For Ti (hcp), the mean nearest-neighbour distance depends on the thickness of a film with (0001) faces. This search finds the thickness of a film with (0001) faces that gives a mean nearest-neighbour distance of 2.6583 Å, within 0.0070 Å. The calculations are done with PBE in VASP. Runs are possible only at the following settings: 4.6, 9.3, 13.9 and 18.6 Å.

At 18.6 Å, the first run gives 2.8047 Å. With 13.9 Å, the second run gives 2.7795 Å. It is chosen because the first run, made at the end of the range, gave a value that is too high. Only one side of the range was left to search. The last step went in the right direction but not far enough. The next run goes further, to 9.3 Å. It gives 2.7384 Å. The value approached the target but did not reach it. The setting is moved further, to 4.6 Å. There the value is 2.6608 Å. The target of 2.6583 Å is reached within the tolerance. The search stops after four runs.

The runs described above are listed below in chronological order.

\begin{tabular}{lr}
\hline
thickness (Å) & mean nearest-neighbour distance (Å) \\
\hline
18.6 & 2.8047 \\
13.9 & 2.7795 \\
9.3 & 2.7384 \\
4.6 & 2.6608 \\
\hline
\end{tabular}